# The strain along [001] under uniaxial stress required for a target mean nearest-neighbour distance in Fe3Ni2 (C2/m)

We sought the strain along [001] under uniaxial stress at which the mean nearest-neighbour distance of Fe3Ni2 (C2/m) reaches 2.4301 Å within 0.0010 Å, using PBE calculations in the unnamed plane-wave code. Calculations are available only at the following settings: -2.25, -1.5, -0.75 and 0 %.

We began at −2.25 %, which yields 2.4118 Å. Because stretching a crystal usually moves its atoms apart, a value that is too low indicates on which side the target lies. The next run was therefore made at −0.75 % and yielded 2.4372 Å.

A straight line through the last two runs reaches the target at about −1.17 %. The nearest available setting, −1.5 %, gives 2.4303 Å. The result is within the tolerance, so no further runs were required.